At which biaxial strain in the (001) plane does the band gap of LaScSi2O7 (C2) reach 4.65 eV, within 0.01 eV? Calculations with PBE in CP2K are used to find it. No settings other than -3, -2, -1 and 0 % can be run.

The search begins at 0 %, which gives 4.53 eV. Because the first run sat at the edge of the range and its value was too low, the search can only move in one direction. -1 % is next and yields 4.58 eV. From the last two runs, a linear estimate gives roughly -2.4 %. The closest setting that can be used is -2 %. It yields 4.61 eV. A straight line through the last two runs reaches the target at about -3.3 %. The nearest available setting is -3 %, which gives 4.65 eV. This is within the tolerance, and the search ends after four runs.